**Solution: the pressure needed for a given band gap of Cd3HgTe4 (P-43m)**

At which pressure does the band gap of Cd3HgTe4 (P-43m) reach 0.24 eV, within 0.02 eV? Calculations with PBEsol in VASP answer this. We are restricted to runs at 0, 2, 4 and 8 GPa.

We start at 2 GPa. The result is 0.36 eV.

The first result exceeds the target. A second point is needed to see the direction, so we calculate at 0 GPa and get 0.24 eV. The search is therefore complete after two runs, with the result within the tolerance.